Searching among crystals that contain phosphorus for a chosen minimum direct gap

We seek a crystal with a minimum direct gap of 1.852 eV, within 0.090 eV, among 9 crystals that contain phosphorus. Each candidate is calculated in turn with HSE06+D3, using VASP.

For each candidate, earlier calculations provide the mean nearest-neighbour distance. They are summarised below.

```json
[
  {"candidate": "P2Te2Se (R-3m)", "mean nearest-neighbour distance (Å)": 2.6740},
  {"candidate": "AlGePS (P3m1)", "mean nearest-neighbour distance (Å)": 2.3173},
  {"candidate": "PH2SeC8F3 (P-1)", "mean nearest-neighbour distance (Å)": 1.3466},
  {"candidate": "TiP2O6F2 (P-3m1)", "mean nearest-neighbour distance (Å)": 1.5459},
  {"candidate": "Bi4P2Se3 (P-3m1)", "mean nearest-neighbour distance (Å)": 2.8394},
  {"candidate": "AlSnPS (P3m1)", "mean nearest-neighbour distance (Å)": 2.4197},
  {"candidate": "PH2C8OF3 (P-1)", "mean nearest-neighbour distance (Å)": 1.3037},
  {"candidate": "MgPSe3 (R-3)", "mean nearest-neighbour distance (Å)": 2.2941},
  {"candidate": "PH2C8SF3 (P-1)", "mean nearest-neighbour distance (Å)": 1.3372}
]
```

Earlier results for crystals that contain phosphorus show that the mean nearest-neighbour distance and the minimum direct gap mostly move in opposite directions. This trend guides the choice of candidates.

First, TiP2O6F2 is examined. Its minimum direct gap is 4.128 eV. The target lies below this value. The next crystal should have a larger mean nearest-neighbour distance, and Bi4P2Se3, at 2.8394 Å, is chosen. Its result is 0.719 eV. Drawing a straight line through the two latest results gives a mean nearest-neighbour distance of roughly 2.4095 Å. Among those left, AlSnPS lies nearest, at 2.4197 Å. It yields 1.821 eV. This crystal is therefore the one sought, and the search ends.